## Crystals of space group I-42d with a given band gap

This entry searches 12 crystals of space group I-42d for a band gap of 3.98 eV within 0.10 eV. Each candidate is calculated in turn with r2SCAN in the unnamed code. The following values of formation energy come from earlier calculations on the candidates.

```
candidate,formation energy (eV/atom)
CdSiBi2,0.201
GaCuSe2,-0.575
Hg2TeSe,-0.222
Sc2SnTe,-0.533
NaGaS2,-1.153
CuBS2,-0.466
AlCuSe2,-0.755
Zn2SeS,-0.917
GaCuTe2,-0.346
NaGaTe2,-0.721
GaCuS2,-0.732
LiAlS2,-1.495
```

Earlier results for crystals of space group I-42d show that those with a higher formation energy mostly have a smaller band gap. This trend guides the choice of candidates, and it applies only to crystals of space group I-42d.

The search begins with AlCuSe2, whose band gap comes out at 1.50 eV. Below target, so a lower formation energy is needed. LiAlS2, at −1.495 eV/atom, gives 4.03 eV. With this result the crystal meets the target of 3.98 eV, after two runs in all.